The question is which of 9 crystals of space group P-6m2 has a density of states near the Fermi level of 0.470 states/eV per atom, within 0.007 states/eV per atom. The density of states near the Fermi level was calculated for one candidate at a time, with PBE in PySCF. These values refer to structures relaxed beforehand with PBE+D3(BJ). The mean atomic mass is already known for all candidates:

\begin{tabular}{lr}
\hline
candidate & mean atomic mass (u) \\
\hline
ZnSnN2 & 53.0 \\
ZnGeN2 & 41.5 \\
Ga2PN & 46.1 \\
NbWS4 & 67.5 \\
TaMoSe2S2 & 83.2 \\
NbMoSe2S2 & 68.5 \\
ReWTe2Se2 & 130.5 \\
ReMoSe2S2 & 84.0 \\
ZnSiN2 & 30.4 \\
\hline
\end{tabular}

As a guide, earlier results for crystals of space group P-6m2 suggest that a higher mean atomic mass usually goes with a higher density of states near the Fermi level, and candidates are chosen on that basis. The calculation for NbMoSe2S2, the first candidate, gives 0.456 states/eV per atom. That is too low, so the next candidate should have a higher mean atomic mass: TaMoSe2S2, at 83.2 u. It gave 0.442 states/eV per atom. This result for TaMoSe2S2 runs against the expected trend, so the mean atomic mass cannot be relied on entirely. Since the result is below the target, I chose a crystal with a higher mean atomic mass, namely ReMoSe2S2 (84.0 u), which gave 0.381 states/eV per atom. Contrary to the expected trend, ReMoSe2S2 took the result further from the target. The mean atomic mass alone does not decide the outcome. Since the result is below the target, I chose a crystal with a higher mean atomic mass, namely ReWTe2Se2 (130.5 u), which gave 0.465 states/eV per atom. That matches the target of 0.470 states/eV per atom, so this crystal is the one looked for.